For TiAl (WC type), the density of states near the Fermi level depends on pressure. Which value gives 1.13 states/eV per atom, within 0.01 states/eV per atom? PBE calculations in Elk 10.4.9 decide. Each crystal structure was first relaxed with PBEsol, then used in these calculations. The choice of settings is fixed. Calculations can be done at 0, 4, 8 and 12 GPa, and at no other values.

The first run, at 0 GPa, gives 1.24 states/eV per atom. Because the first run sat at the end of the range and came out too high, only one side can be searched. 4 GPa is tried next. It yields 1.20 states/eV per atom. By a straight line through the last two points, the target lies at about 11.0 GPa. The run at 12 GPa, the nearest setting, gives 1.13 states/eV per atom. Close enough. The target of 1.13 states/eV per atom is reached, and the search ends after three runs.